**MgF2 (rutile): volume per atom against pressure**

This run series determines the pressure at which the volume per atom of MgF2 (rutile) reaches 10.5 Å³, within 0.1 Å³. Each run is a PBEsol calculation in the unnamed plane-wave code. Runs are possible only at the following settings: -1, 0, 0.9, 2.1, 4.5, 9, 15, 22.5 and 30 GPa.

The starting setting is 0 GPa. The calculated value there is 11.0 Å³. The current value is too high. It is known that pressure lowers the volume per atom. The search therefore moves to 9 GPa, which gives 10.2 Å³. A linear estimate from the last two runs puts the target near 5.62 GPa. The closest setting that can be used is 4.5 GPa. It gives 10.5 Å³. The result is close enough to the target. The search finishes after three runs.